## Target density of states near the Fermi level: a search through crystals that contain rhodium

Task: find which of 13 crystals that contain rhodium had a density of states near the Fermi level of 1.303 states/eV per atom, within 0.050 states/eV per atom. The density of states near the Fermi level was calculated with LDA in SIESTA 5.4.2, one candidate at a time. The crystal structures had been relaxed with PBE before these calculations.

Listed below is the mean atomic mass of each candidate, known in advance.

| candidate | structure | mean atomic mass (u) |
|---|---|---|
| NiRhRu2 | P3m1 | 90.94 |
| CuRh | WC type | 83.23 |
| ZrRh3B2 | P6/mmm | 70.26 |
| TiAl2Rh | I4/mmm | 51.19 |
| Co2Rh | C2/m | 73.59 |
| Fe2PdRh | P4/mmm | 80.25 |
| RhMo2 | fluorite | 98.27 |
| AlRh | CsCl type | 64.95 |
| MnCd2Rh | Heusler | 95.67 |
| Cd2RhW | Heusler | 127.89 |
| NiCuRh | I4mm | 75.05 |
| Cu3Rh | R-3m | 73.39 |
| Co2Pt3Rh | P4/mmm | 134.34 |

Previous results for crystals that contain rhodium had shown that the density of states near the Fermi level was mostly higher where the mean atomic mass was higher. This was used to pick candidates.

1. A first calculation on Fe2PdRh gave a density of states near the Fermi level of 1.111 states/eV per atom.
2. Below target, so the search went to NiRhRu2, whose mean atomic mass of 90.94 u is higher. Result: 1.279 states/eV per atom.

The value fell within the tolerance, so the search ended with this crystal.